Which of these 15 crystals that contain nitrogen has an elastic constant C13 of 230.7 GPa, to within 8.0 GPa? To find out, we calculate the elastic constant C13 for one candidate at a time, using SevenNet-0 in SevenNet 0.13.0. For each candidate, the formation energy is already known from earlier calculations. The table that follows lists them.

```
candidate           formation energy (eV/atom)
Hf2GeN4 (R3m)                            -1.09
Zr3Si3N8 (R-3m)                          -1.02
ZrTiCrN3 (I4mm)                          -1.25
ZrAlMo4N6 (P-3m1)                        -0.65
Ta2NbN3 (P-6)                            -0.95
Sc2AgGeN4 (P-6m2)                        -0.61
La3Si2N3O4 (I-4m2)                       -2.23
HfNbN2 (P-3m1)                           -1.40
Al3P2N (P3m1)                            -0.63
B8AsP3N4 (R3m)                           -0.25
Zr5Hf2N7 (R-3m)                          -1.73
In3SbAsN (P3m1)                           0.15
AlInSbN (R3m)                            -0.02
ZrInCN (P4/mmm)                          -0.25
ZrCrCN (R3m)                             -0.68
```

Among crystals that contain nitrogen, a higher formation energy mostly goes together with a lower elastic constant C13, as earlier results show. This gives us a useful hint for choosing the next candidate.

We start with AlInSbN, whose elastic constant C13 comes out as 42.8 GPa.

Too low, so next comes HfNbN2 with a lower formation energy of -1.40 eV/atom, giving 226.3 GPa.

Because this result is within the tolerance, this crystal is the one we were looking for.